The aim here is to find the strain along [0001] under uniaxial stress at which the uniaxial stress of La2SO2 (P-3m1) reaches 2.0 GPa within 0.3 GPa, using MACE-MPA-0 calculations in MACE. Runs are available at -2.4, -1.2, +1.2 and +2.4 % and at no other settings, which means the setting in question can only be one of these.

The initial run is made at +2.4 % and gives 3.0 GPa.

It is known that more stretching needs more tensile stress. With the current value too high, this pointed the search toward +1.2 %, and the run there gave 1.5 GPa. No available setting met the tolerance. The target 2.0 GPa lies between the results for +1.2 % and +2.4 %, which are neighbours among the settings, but neither came close enough. The nearer of the two is +1.2 %, at 1.5 GPa, and a straight line between the two results reaches the target at about +1.6 %.